The question is which share of Ge replaced by Sn gives Si5Ge3C4 (Pm) a volume per atom of 14.1 Å³, with a tolerance of 0.1 Å³. Runs with r2SCAN in VASP 6.6.1 settle it. Our calculations admit no settings other than 0, 33.3, 66.7 and 100 %.

We begin at 100 % and obtain 16.1 Å³. With the first run at the outermost setting and its value too high, all remaining settings lie on a single side. The calculation therefore continues with 33.3 %, which yields 14.1 Å³. Here the result reaches the target of 14.1 Å³ within the tolerance, and the search ends.